Calculations with PBEsol in Quantum ESPRESSO are used to determine the pressure at which Ge2SiN4 (Cc) has a mean nearest-neighbour distance of 1.7836 Å, within 0.0020 Å. Runs can be carried out at 0, 4, 8 and 16 GPa, and at no other settings.

The first run, at 8 GPa, gives 1.7657 Å. Given that pressure usually brings the atoms closer together, and that the present value is too low, the setting 4 GPa follows. Its result is 1.7736 Å.

A straight line through the last two runs reaches the target at about -1.1 GPa. The nearest available setting is 0 GPa, which gives 1.7825 Å. That value is acceptable, and the search is complete.